**The strain along [010] under uniaxial stress at which InI (Cmcm) attains a prescribed mean nearest-neighbour distance**

This search seeks the strain along [010] under uniaxial stress for which the mean nearest-neighbour distance of InI (Cmcm) equals 3.2433 Å within 0.0020 Å. All runs are r2SCAN calculations in VASP 6.6.1. Only the settings -1.6, -0.8, 0, +0.8 and +1.6 % are available for calculation.

Run 1 is at 0 % and gives 3.2221 Å. The last result was too low. The relevant physical fact is that stretching a crystal usually moves its atoms apart. Accordingly, +0.8 % was chosen next. This run gave 3.2334 Å. A linear estimate from the last two runs places the target near +1.50 %. The run at +1.6 %, the nearest available setting, gives 3.2442 Å. This is within the tolerance. The search is complete.